Among 12 crystals that contain cadmium, we are looking for a volume per atom of 27.70 Å³, within 0.70 Å³, calculating one candidate after another with PET-OMat-S in UPET. The mean atomic mass is already known for every candidate and is listed below.

| candidate | structure | mean atomic mass (u) |
|---|---|---|
| Cd5PbS6 | Cm | 80.1 |
| Cd4Te2SeS | Pm | 102.0 |
| CdAg2Pb | F-43m | 133.8 |
| CaCdFe4O8 | R3m | 36.0 |
| CdPbSeS | P4/mmm | 107.7 |
| CdPbTeS | P4/mmm | 119.8 |
| Al7Cd | P4/mmm | 37.7 |
| Cr2CdSe4 | spinel | 76.0 |
| CdHg2C3N6 | C2/m | 52.8 |
| CdHgTeSe | I-4m2 | 129.9 |
| SrCdP | P-6m2 | 77.0 |
| CdAg2SnSe4 | I-42m | 95.3 |

Earlier results for crystals that contain cadmium show that those with a higher mean atomic mass mostly have a larger volume per atom. We use this to guide the choice.

Our first calculation, for Cd4Te2SeS, gives 32.04 Å³.

The result is above the target, so the next pick has a lower mean atomic mass. That is Cd5PbS6, with 80.1 u, and it gives 27.66 Å³.

This crystal meets the target of 27.70 Å³, which completes the search.